Calculations with Quantum ESPRESSO 7.5 at the PBEsol level were used to find the strain along [100] under uniaxial stress for which the density of Nb3AlPtMo3 (Pmm2) lies within 0.008 g/cm³ of 10.445 g/cm³. I could run the calculations only at the following settings: -3, -2, -1 and 0 %.

My first calculation was made at 0 % and gave 10.287 g/cm³. It is known that stretching a crystal usually lowers its density. Because the current value was too low, this pointed to −1 % as the next setting, and the run there gave 10.339 g/cm³. The last two runs, joined by a straight line, point to about −3.0 %. I therefore calculated at −3 % and obtained 10.442 g/cm³. Since this value lies within the tolerance, no further runs were needed, and the search took three runs in total.